**Finding the pressure that gives Si5Ge2C5 (Cm) a chosen lattice parameter b**

The question is at which pressure the lattice parameter b of Si5Ge2C5 (Cm) reaches 3.2652 Å, within 0.0020 Å. We answer it with PBE calculations in the unnamed plane-wave code. For this question, only the settings 0, 1.5, 3 and 4.5 GPa are open to us in the runs.

We begin with 4.5 GPa, which yields 3.2358 Å. Known from physics: pressure usually shortens the lattice parameters. With the current value too low, the search moves to 1.5 GPa and obtains 3.2653 Å. The target is reached within the tolerance after two runs, and the search is complete.